Calculations with PBEsol in VASP were used to find the strain along [001] under uniaxial stress at which Ca3SbN (Pm-3m) has a band gap of 0.253 eV, within 0.005 eV. Calculations are available only at 0, +1.2, +2.4 and +3.6 %.

We started at 0 % and obtained 0.315 eV. The search began at an extreme setting. That run gave a value above the target. All remaining candidates therefore lie on one side. The next run, at +1.2 %, gives 0.286 eV. A straight line through the last two runs reaches the target at about +2.6 %. The nearest available setting is +2.4 %, which gave 0.253 eV. This meets the tolerance. In total, the search required three runs.